Among 10 crystals of four elements, we want the one whose minimum direct gap lies within 0.070 eV of 2.381 eV. We calculate the minimum direct gap for one candidate at a time with PBEsol+D3(BJ), using GPAW. The structures used here were first relaxed with r2SCAN. The tabulated values were then calculated on those fixed structures.

For each candidate the mean atomic mass is known in advance. The values are as follows.

```
candidate           mean atomic mass (u)
Cd4Te2SeS (P-42m)                  102.0
Zn4Te2SeS (P-42m)                   78.5
AlInCu2Te4 (I-4)                    97.4
Cu2B2SeS3 (C2)                      40.5
CuCSN (R3m)                         30.4
Ga6SbAsP4 (C222)                    61.6
SnBiPS6 (R3)                        61.2
Mg2GaAgS4 (Pmn2_1)                  44.3
BaSrHN (Cm)                         60.0
Al2Ga4As3P3 (P1)                    54.2
```

For crystals of four elements, previous results indicate that the minimum direct gap mostly falls as the mean atomic mass rises: a higher mean atomic mass tends to mean a smaller minimum direct gap. The choice of candidate follows this trend. Run 1: Zn4Te2SeS, giving 0.866 eV. The result falls short, so we pick CuCSN, with a lower mean atomic mass of 30.4 u. Its result is 2.406 eV. That result is within the tolerance, so this crystal is the one sought.